The question addressed was which of 13 crystals of three elements would have a minimum direct gap of 5.236 eV with a tolerance of 0.200 eV. Calculations with r2SCAN0 in VASP were performed on one candidate at a time. The atomic positions and cell shapes were taken from an earlier relaxation with PBEsol. Values of the mean atomic mass, already known for every candidate, are given in the table below.

| candidate | structure | mean atomic mass (u) |
|---|---|---|
| ScTaO4 | P-4m2 | 48 |
| HgPb3Te4 | R3m | 167 |
| InAlSb2 | P3m1 | 96 |
| InAlSb2 | Pmc2_1 | 96 |
| Si2CO6 | C2 | 18 |
| InAgO2 | P6_3/mmc | 64 |
| CdPbS2 | R-3m | 96 |
| GaIn3N4 | P-43m | 59 |
| SrSnO3 | cubic perovskite | 51 |
| ScInO3 | P6_3/mmc | 42 |
| HfSiC2 | R3m | 58 |
| Mg4Ta2O9 | P-3c1 | 40 |
| Si2SnO6 | C2 | 30 |

Among crystals of three elements, a higher mean atomic mass had been found mostly to go with a smaller minimum direct gap in earlier results. The search made use of this trend. HfSiC2 was calculated first, and its minimum direct gap was found to be 2.984 eV. As the value fell short of the target, the next candidate was Si2CO6, whose mean atomic mass was lower at 18 u. The result was 9.699 eV. The value lay above the target, so the search moved to a higher mean atomic mass. For ScTaO4, with 48 u, the calculation gave 5.505 eV. A linear estimate based on the last two results gave a mean atomic mass of about 50 u. The candidate SrSnO3, with 51 u, was closest and resulted in 5.266 eV. The value agreed with the target of 5.236 eV, so this crystal was taken as the one sought.